Our question is which of 12 crystals of space group Ima2 has a band gap equal to 1.00 eV, within a tolerance of 0.05 eV. We answer it by calculating one candidate at a time, with HSE06@PBE in GPAW. All structures had been relaxed beforehand, using PBEsol.

For every candidate the mean atomic mass is already known, as listed in the following table.

| candidate | mean atomic mass (u) |
|---|---|
| Sn2SeS3 | 69 |
| AlGa2InAsP3 | 56 |
| GaAlSb2 | 85 |
| Sr2In2O5 | 54 |
| MgZrN2 | 36 |
| Ca2In2O5 | 43 |
| GaTlTeSe | 120 |
| Ba2In2O5 | 65 |
| SnSiO4 | 35 |
| Se2C | 57 |
| Al2SbAs | 63 |
| Al2AsP | 40 |

For crystals of space group Ima2, earlier results suggest a simple rule: where the mean atomic mass is higher, the band gap is mostly smaller. We let this rule guide the search.

A first calculation is made for GaTlTeSe. The result is 0.63 eV. The result falls short of the target. Following the rule of thumb, we move to a lower mean atomic mass and calculate GaAlSb2, whose mean atomic mass is 85 u. The result is 1.03 eV. This crystal meets the target within the tolerance, which concludes the search.